### Search over biaxial strain in the (001) plane for a chosen volume per atom of Mn6In2CN (P4/mmm)

The question is which biaxial strain in the (001) plane brings the volume per atom of Mn6In2CN (P4/mmm) to 11.242 Å³, within 0.010 Å³. Each run uses PBEsol in Quantum ESPRESSO. Only the settings -1.5, -1, -0.5 and 0 % are available for runs.

At 0 %, the result is 11.324 Å³.

The current value is too high. As stretching a crystal usually gives it more volume, the search steps to -0.5 % and obtains 11.243 Å³.

This is within tolerance of the target, 11.242 Å³, and the search ends after two runs.